For MnNi5Pt6 (P4/mmm), we look for the biaxial strain in the (001) plane at which the maximum atomic spin moment equals 3.848 μB within 0.005 μB. Each run uses PBE in SIESTA. Our calculations admit no settings other than -1, 0, +1 and +2 %.

At 0 %, the starting point, the calculation yields 3.802 μB. We are below the target but cannot yet tell which way to move, so we calculate at -1 % as well. This gives 3.757 μB.

A straight line through the last two runs reaches the target at about +1.0 %. The nearest available setting is +1 %, and it gives 3.837 μB. The direction is correct, yet the step falls short. The next run, at +2 %, lies further on and yields 3.862 μB. Both +1 % and +2 %, two adjacent settings, miss the tolerance, although their results enclose the target 3.848 μB. The best available choice is +1 %, with 3.837 μB. Linear interpolation between the two results gives about +1.4 % as the point where the target lies.